At which biaxial strain in the (001) plane does the density of ZrHfNi2Si4 (Pm) come to 7.69 g/cm³, within 0.02 g/cm³? This is answered with calculations in VASP 6.6.1, using LDA. The only settings that can be computed are -3, -1.5, 0, +1.5 and +3 %.

The first run is at 0 %. It gives 7.58 g/cm³.

At this point the value is too low. The relevant fact is that stretching a crystal usually lowers its density. This points to -1.5 % as the next setting. The run gives 7.68 g/cm³. This value is close enough to 7.69 g/cm³. The search ends after two runs.